Search of crystals that contain gallium for a set value of elastic constant C12

Among 10 crystals that contain gallium, one with an elastic constant C12 of 39.6 GPa is wanted, to within 5.0 GPa. The elastic constant C12 is obtained for each candidate in turn with SevenNet-0+D3(BJ), using SevenNet.

The following table lists the volume per atom of the candidates, drawn from calculations carried out earlier.

```
candidate           volume per atom (Å³)
GaAlAs2 (R3m)                      22.82
MgGa4CdO8 (F-43m)                  11.19
Ga4TeSeS2 (R3m)                    24.03
Ga2Tl2TeSe3 (P3m1)                 29.02
GaInS2 (R3m)                       23.56
GaInTeSe (P3m1)                    29.62
Ga2CdO4 (spinel)                   11.73
BaLiGaF6 (P-31c)                   14.92
ScGaCu2O4 (P-3m1)                  11.92
AlGaCu2O4 (P-3m1)                  10.53
```

Among crystals that contain gallium, a larger volume per atom has mostly gone with a lower elastic constant C12 in earlier results, and the choice of candidates is guided by this.

Beginning with GaAlAs2, the result is 50.0 GPa. Too high, so the search moves to a larger volume per atom. Ga4TeSeS2, at 24.03 Å³, yields 18.2 GPa. Joining the last two results by a straight line gives a volume per atom of about 23.22 Å³ for the target. GaInS2, with 23.56 Å³, is the closest of those remaining and gives 37.1 GPa. This is the crystal sought, as its value is close enough to 39.6 GPa.